Selecting from crystals that contain platinum by elastic constant C11

The question was which of 11 crystals that contain platinum had an elastic constant C11 of 159.01 GPa, within 5.00 GPa. The elastic constant C11 was calculated for one candidate at a time with MACE-MPA-0 in MACE. Before the search, the volume per atom of every candidate was available from earlier work, and these values were tabulated as follows.

| candidate | structure | volume per atom (Å³) |
|---|---|---|
| Al2NiPtRu | I4mm | 13.7 |
| InAuPtSn | F-43m | 20.3 |
| MgZnPt6O8 | Pm-3 | 12.1 |
| BaPt4Si4 | I4/m | 18.9 |
| Mg2TaPt3 | P4/mmm | 16.0 |
| CoPtMo2 | P3m1 | 14.4 |
| Ni2Pt2IrSi4 | P3m1 | 15.0 |
| Al6CoPt | P-6m2 | 14.9 |
| TiAlPt2 | P4/mmm | 14.9 |
| FeCoNi9Pt | P4mm | 11.5 |
| NiPd2PtSi4 | P4mm | 13.7 |

Among crystals that contain platinum, earlier results had shown that a larger volume per atom was mostly accompanied by a lower elastic constant C11. I used this to choose the next candidate. The search began with FeCoNi9Pt, which gave 301.08 GPa. To bring the value down, the search moved to a larger volume per atom: BaPt4Si4, with 18.9 Å³, gave 198.52 GPa. The result was too high. A candidate with a larger volume per atom was therefore chosen, InAuPtSn at 20.3 Å³, and it gave 98.07 GPa. The search ended without a match. Based on the results and the rule that guided the search, the wanted crystal should have had a volume per atom between 18.9 Å³ and 20.3 Å³, but none of the untried candidates fell in that range. The closest result was that of BaPt4Si4, at 198.52 GPa.